For W4Se5S3 (Cm), the biaxial strain in the (100) plane giving a volume per atom of 18.75 Å³, with a tolerance of 0.03 Å³, was searched for. The calculations were carried out at the CHGNet 0.3.0+D3(BJ) level using the chgnet package. No runs can be carried out except at -1.5, -0.75, 0, +0.75 and +1.5 %.

A first calculation was made at 0 %, yielding 19.00 Å³. A value that is too high has been obtained up to this point. Since stretching a crystal usually gives it more volume, the setting -1.5 % is selected next, and the result is 18.68 Å³. With the target lying between the results for -1.5 % and 0 %, the next calculation was performed at -0.75 %, which gave 18.85 Å³. The search is ended without a suitable setting. For the neighbouring settings -1.5 % and -0.75 %, results on either side of 18.75 Å³ were obtained, and neither lies within the tolerance. The nearest result, 18.68 Å³, was given by -1.5 %. Linear interpolation between the two places the target at about -1.19 %.